Among 12 crystals of space group R3, I look for a shear modulus of 71.3 GPa within 4.0 GPa. Each candidate is calculated in turn with r2SCAN in the unnamed plane-wave code. Earlier calculations give the mean nearest-neighbour distance for each candidate, as summarised below.

| candidate | mean nearest-neighbour distance (Å) |
|---|---|
| ScGa5N6 | 1.9571 |
| YSc2InO6 | 2.1101 |
| LuAlGa2O6 | 1.9301 |
| ScAlGaInO6 | 1.9634 |
| Ir4SiGe3 | 2.5207 |
| Cd6Se5S | 2.6104 |
| Hg6Se5S | 2.6247 |
| MgHfAl2O6 | 1.9041 |
| Mg2SiGeO6 | 1.8468 |
| Sc2AlInO6 | 1.9792 |
| Zn6Se5S | 2.4044 |
| Co4SiGe3 | 2.3280 |

For crystals of space group R3, earlier results indicate that the shear modulus is mostly lower where the mean nearest-neighbour distance is larger. This guides my choice.

I start with ScAlGaInO6, whose shear modulus comes out as 96.8 GPa.

Too high. A crystal with a larger mean nearest-neighbour distance comes next, namely YSc2InO6 at 2.1101 Å, which gives 72.8 GPa.

I find the target of 71.3 GPa met by YSc2InO6, with 72.8 GPa, after two runs.